For InP (wurtzite), the ionisation energy is to be brought to 5.17 eV, within 0.01 eV, by choice of thickness of a film with (10-10) faces. Each run is a calculation with PBE+D3(BJ) in GPAW. The geometries come from an earlier relaxation with PBE. Runs can be carried out at 3.6, 7.3, 10.9 and 14.6 Å and at no other setting.

First run: 14.6 Å, result 5.09 eV.

The first run used a setting at one end of the range, and its value was too low. Only settings on one side remain, so the next run uses 7.3 Å. It gives 5.17 eV. With 5.17 eV at 7.3 Å, the condition is fulfilled after two runs.